## Finding the strain along [0001] under uniaxial stress that gives BN (wurtzite) a set band gap

The task: find the strain along [0001] under uniaxial stress that gives BN (wurtzite) a band gap of 7.216 eV, within 0.004 eV. We calculate with PBE0@PBE in GPAW 26.7.0. All structures are first relaxed with PBEsol. Only then do we compute the values. The runs exist for -1, 0, +1 and +2 %, and for no other settings.

At 0 % the calculation gives 7.243 eV. This is above the target. We do not yet know the direction, so a second run at −1 % follows. It yields 7.284 eV. We draw a straight line through the last two results. It hits the target near +0.7 %. We run at +1 %, the closest setting, and get 7.216 eV. This meets the target of 7.216 eV. The search ends.